At which strain along [111] under uniaxial stress does the volume per atom of BeS (zinc blende) reach 14.9 Å³, within 0.1 Å³? Calculations with PBE in GPAW answer this. Each run must use one of the following settings: -3, -1.5, 0, +1.5 and +3 %.

The first run, at 0 %, gives 14.6 Å³. It is known that stretching a crystal usually gives it more volume. As the value so far is too low, +1.5 % is chosen next and yields 14.7 Å³. The last two runs give a linear estimate of about +4.5 %, so the next run is at +3 %, the nearest available setting. It gives 14.9 Å³. That is close enough to 14.9 Å³, and no further runs are made.